Finding the pressure that gives CsVMo2O8 (P-3m1) a set lattice parameter c

For CsVMo2O8 (P-3m1), the pressure that gives a lattice parameter c of 6.972 Å, within 0.050 Å, is sought with PBEsol calculations in Quantum ESPRESSO. Runs can be made at 0, 2, 4 and 8 GPa and at no other settings.

Starting at 0 GPa gives 7.897 Å.

The value so far is too high. Since pressure usually shortens the lattice parameters, the next run uses 4 GPa, which gives 7.280 Å.

The step helped but fell short. A run further on, at 8 GPa, yields 6.984 Å.

This is within tolerance of the target, 6.972 Å, and the search ends after three runs.

The table below lists each run in the order it was made.

| pressure (GPa) | c (Å) |
|---|---|
| 0 | 7.897 |
| 4 | 7.280 |
| 8 | 6.984 |